## Density of states near the Fermi level of AlNi3 (Cu3Au type) as a function of share of Ni replaced by Pt

At which share of Ni replaced by Pt does the density of states near the Fermi level of AlNi3 (Cu3Au type) reach 0.580 states/eV per atom, within 0.020 states/eV per atom? PBEsol calculations in the unnamed code answer this. Calculations are available only at 0, 16.7, 50, 83.3 and 100 %.

Starting at 16.7 %, the run gives 0.911 states/eV per atom. This is too high, and one run does not show which way to go, so a second run is made at 83.3 %. It gives 0.681 states/eV per atom. Right direction, not far enough: the next run is at 100 %, giving 0.577 states/eV per atom. The result lies within the tolerance, and the search stops here. Exactly 0.580 states/eV per atom would lie at about 99.5 %, interpolated between the runs.